Among 12 crystals of space group P-3m1, the aim is one with a refractive index of 3.154, give or take 0.060. The refractive index is calculated with PBE in VASP for one candidate after another.

The table below lists the band gap of each candidate, taken from earlier calculations.

```
candidate   band gap (eV)
Sr2H3I               2.07
YGa2N3               1.13
Ba3MgNb2O9           2.78
Al2InN3              2.34
Lu2SO2               3.09
CaBe2As2             0.66
CsNaI2               3.54
CsKI2                3.76
Mg2ZnS3              1.56
Sr2CaO3              3.33
CsLi3O2              2.06
Rb2TiF6              4.84
```

Earlier results for crystals of space group P-3m1 show that those with a larger band gap mostly have a lower refractive index, which helps guide the choice.

The search starts with CaBe2As2, which gives 3.229.

Since the value is above the target, YGa2N3 follows, its band gap of 1.13 eV being larger. It returns 3.142.

This crystal fits, and the search ends here.